At which biaxial strain in the (010) plane does the in-plane stress of ZrTi9Ge6 (Amm2) reach 3.4 GPa, within 0.4 GPa? I answer this with PET-OMat-S calculations in UPET 0.3.1. I could only run the calculations at -1.6, -0.8, +0.8 and +1.6 %.

At +0.8 %, the first result is 1.7 GPa. So far the result is too low, and more stretching needs more tensile stress. I therefore tried +1.6 % next and got 3.3 GPa. This is within the tolerance, so I stopped after two runs.